This entry records the search for the biaxial strain in the (11-20) plane at which the density of Ga2Pb2Te5 (P-3m1) reaches 7.447 g/cm³, within 0.005 g/cm³. Each run is a rev-vdW-DF2 calculation performed in VASP. Calculations are available only at the following settings: -3, -2, -1 and 0 %.

The first run, at −2 %, gives 7.402 g/cm³.
So far the result is too low. It is known that stretching a crystal usually lowers its density. The search therefore moves to −3 %, which yields 7.445 g/cm³.
With 7.445 g/cm³ at −3 %, the target is reached. The search required two runs.